Thickness of a film with (110) faces needed for a chosen electron affinity in AlN (zinc blende)

The question is which thickness of a film with (110) faces gives AlN (zinc blende) an electron affinity of 2.91 eV, within 0.03 eV. It was answered by calculations with SCAN in VASP 6.6.1. Be aware that the structures were not relaxed with the same method. The relaxation was done earlier with PBE. Bear in mind that we can only look at 4.7, 6.2, 7.8 and 9.3 Å, since those are the settings for which runs can be done here.

The search begins at 7.8 Å, which gives 3.02 eV. The result lies above the target. To learn which way to move, a second run was made at 6.2 Å, and it gives 3.13 eV. That step took the value the wrong way. A run on the other side, at 9.3 Å, yields 2.93 eV. That is close enough to the target of 2.91 eV, and the search ends.